# Searching crystals that contain niobium for a target volume per atom

Target: a volume per atom of 11.06 Å³, within 0.30 Å³, from a pool of 12 crystals that contain niobium. Each run covers one candidate, using PET-OMAD-S in UPET. For guidance, the known mean atomic mass of every candidate is listed here.

\begin{tabular}{lrr}
\hline
candidate & structure & mean atomic mass (u) \\
\hline
TaNb3CN3 & P4mm & 64.2 \\
Ta3NbC2 & C2/m & 110.0 \\
Mg2Nb2O7 & C2/m & 31.5 \\
NbInN2 & P4/mmm & 58.9 \\
Nb3CN & R3m & 60.9 \\
NbSi & rock salt & 60.5 \\
LiNb2HO6 & R3 & 29.0 \\
TaNbAsP & Cm & 94.9 \\
Nb6SnPb & Pm-3 & 110.4 \\
Ta3Nb3AlPt & R3 & 130.5 \\
LiNbO3 & R3c & 29.6 \\
Zr3Nb2N5 & R-3m & 53.0 \\
\hline
\end{tabular}

Among crystals that contain niobium, a higher mean atomic mass has mostly gone with a larger volume per atom in earlier results, and the search uses this as a guide.

We start with LiNb2HO6, which gives 9.58 Å³.

The value lies below the target. Next is Zr3Nb2N5, whose mean atomic mass of 53.0 u is higher, and it gives 11.24 Å³.

That matches the target of 11.06 Å³, and the search among crystals stops here.